To find the strain along [11-20] under uniaxial stress that brings the minimum direct gap of GaInP2 (P3m1) to 1.048 eV (within 0.010 eV), I ran a series of MS2 calculations in GPAW. All geometries had been relaxed with PBEsol before I ran these calculations. My runs are limited to 0, +1, +2 and +3 %, with nothing in between.

I started at 0 % and got 1.131 eV.

With the first run placed at one end of the range of settings and its result too high, all remaining candidates lie on a single side. Among them, +2 % comes next, and it gives 0.971 eV.

The straight line through the last two results hits the target around +1.0 %. The closest setting is +1 %, and that gives 1.051 eV.

That meets the target within the tolerance, after three runs.